Among 11 crystals of space group P31m, the aim was to find one with a minimum direct gap of 0.59 eV within 0.06 eV. The minimum direct gap was calculated for one candidate at a time with PBE in VASP. Previously calculated values of the mean nearest-neighbour distance for the candidates are summarised below.

```json
[
  {"candidate": "Al5GaSb6", "mean nearest-neighbour distance (Å)": 2.6932},
  {"candidate": "Al5GaP6", "mean nearest-neighbour distance (Å)": 2.3807},
  {"candidate": "Zr2HfSi3C6", "mean nearest-neighbour distance (Å)": 1.9613},
  {"candidate": "Na2SeO", "mean nearest-neighbour distance (Å)": 2.1135},
  {"candidate": "Al5InAs6", "mean nearest-neighbour distance (Å)": 2.4930},
  {"candidate": "GaIn5P6", "mean nearest-neighbour distance (Å)": 2.4980},
  {"candidate": "Cd6Te5Se", "mean nearest-neighbour distance (Å)": 2.7929},
  {"candidate": "AlIn5N6", "mean nearest-neighbour distance (Å)": 2.0625},
  {"candidate": "Al3Ga2InN6", "mean nearest-neighbour distance (Å)": 1.9375},
  {"candidate": "Al5GaN6", "mean nearest-neighbour distance (Å)": 1.9066},
  {"candidate": "Al5GaAs6", "mean nearest-neighbour distance (Å)": 2.4799}
]
```

Among crystals of space group P31m, earlier results showed that the minimum direct gap was mostly smaller where the mean nearest-neighbour distance was larger, and candidates were chosen accordingly.

1. Starting with Zr2HfSi3C6, we obtained 0.95 eV.
2. Since the value exceeded the target, the next candidate had a larger mean nearest-neighbour distance. This was Na2SeO (2.1135 Å), which gave 1.18 eV.
3. The result for Na2SeO moved away from the target, against the rule of thumb, so the mean nearest-neighbour distance did not determine the outcome by itself. The search continued. Since the value exceeded the target, the next candidate had a larger mean nearest-neighbour distance. This was Al5GaP6 (2.3807 Å), which gave 2.12 eV.
4. The rule of thumb failed for Al5GaP6, whose result lay further from the target. The mean nearest-neighbour distance alone was therefore not decisive, and the search went on. Since the value exceeded the target, the next candidate had a larger mean nearest-neighbour distance. This was Cd6Te5Se (2.7929 Å), which gave 0.53 eV.

This crystal met the requirement, and the search ended after four runs.